The question here is the biaxial strain in the (0001) plane at which CaCd2As2 (P-3m1) attains a maximum zone-centre phonon frequency without LO shift of 155.6 cm⁻¹, within 0.7 cm⁻¹, and it is answered by calculations with MACE-MPA-0 in MACE. Runs could be performed at -1.5, 0, +1.5 and +3 % and at no other settings.

To begin with, a run at 0 % gives 160.9 cm⁻¹.

Too high as it stands, the result leaves the direction open, so the next run is placed at +1.5 %. It gives 155.9 cm⁻¹.

Since this is within the tolerance of the target value, the search was complete after two runs.